Effective hole mass of crystals of space group P4/mmm: search for a target value

The aim was to find which of 10 crystals of space group P4/mmm had an effective hole mass of 1.934 mₑ, within 0.060 mₑ. The effective hole mass was calculated for one candidate at a time with PBE in CP2K. These calculations used structures relaxed previously with PBEsol.

Earlier calculations had already given the minimum direct gap of every candidate. These values are listed below.

```
candidate	minimum direct gap (eV)
HfSn2Pb3O9	2.4
NaTlPb2I6	1.2
Ba3Hf2SnO9	2.9
ScTaGe2O6	1.5
La2ZnSnO6	2.5
Ba3Zr2SnO9	2.9
Ba2TaInO6	2.1
Ca2TiSnO6	2.5
Sc2AlGaN4	0.8
Rb4HCl3	3.6
```

Earlier results for crystals of space group P4/mmm showed that those with a larger minimum direct gap mostly had a larger effective hole mass. This guided the choice of candidates. NaTlPb2I6 came first and gave an effective hole mass of 0.120 mₑ. The result was too low. Next came Rb4HCl3, with a larger minimum direct gap of 3.6 eV, which gave 1.930 mₑ. The crystal sought had been found, after two runs.